Finding the strain along [001] under uniaxial stress at which the band gap of TiO2 (P4_2/mnm) is 1.74 eV, within 0.01 eV, took several PBEsol calculations in PySCF 2.15.1, which I describe below. For the structures, I took the ones previously relaxed with PBE. Bear in mind that the calculations can be set up at -1.2, 0, +1.2 and +2.4 % and at no other settings.

At -1.2 %, the first calculation came out at 1.77 eV. With the first run at the very end of the range and its value too high, there was just one direction left to go. +1.2 % came next and gave 1.70 eV. The last two runs, joined by a straight line, point to about -0.2 %. I ran the nearest setting available, 0 %, which came out at 1.73 eV. Since this lies within the tolerance, the search was complete after three runs.

All of the runs described so far are listed below, from first to last.

```
strain (%)  band gap (eV)
-1.2                 1.77
1.2                  1.70
0                    1.73
```